The energy of the first bright exciton of crystals that contain sulfur and the search for a target value

The question in this part is which of 14 crystals that contain sulfur has an energy of the first bright exciton of 2.28 eV, within 0.09 eV, where the energy of the first bright exciton is calculated for one candidate at a time with HSE06+BSE in VASP. For the structures, I used geometries that had been relaxed earlier with HSE06+D3. For each candidate, the mean atomic mass is already known, as shown in the table below.

| candidate | mean atomic mass (u) |
|---|---|
| HfS2 (CdI2 type) | 80.9 |
| CS14 (R-3m) | 30.7 |
| SO2 (Aea2) | 21.4 |
| H4CSN2 (Pnma) | 9.5 |
| CSO (R3m) | 20.0 |
| CS2 (Pbcn) | 25.4 |
| ZrS2 (CdI2 type) | 51.8 |
| H4CSN2 (Pmc2_1) | 9.5 |
| H4CSN2 (P-42_1m) | 9.5 |
| AlS (P6_3/mmc) | 29.5 |
| SiS2 (P2_1/c) | 30.7 |
| CS2 (Cmce) | 25.4 |
| CS2 (Pnma) | 25.4 |
| H4CSN2 (P2_1/c) | 9.5 |

Earlier results for crystals that contain sulfur show that those with a higher mean atomic mass mostly have a lower energy of the first bright exciton, and this trend was used to guide the choice of candidates. The first candidate is H4CSN2 (Pmc2_1), whose energy of the first bright exciton comes out as 3.74 eV. The result is too high, which points to a higher mean atomic mass. The next candidate is therefore ZrS2, with a mean atomic mass of 51.8 u, and it gives 2.24 eV. This meets the target of 2.28 eV within the tolerance, so the search ends with this crystal after two runs.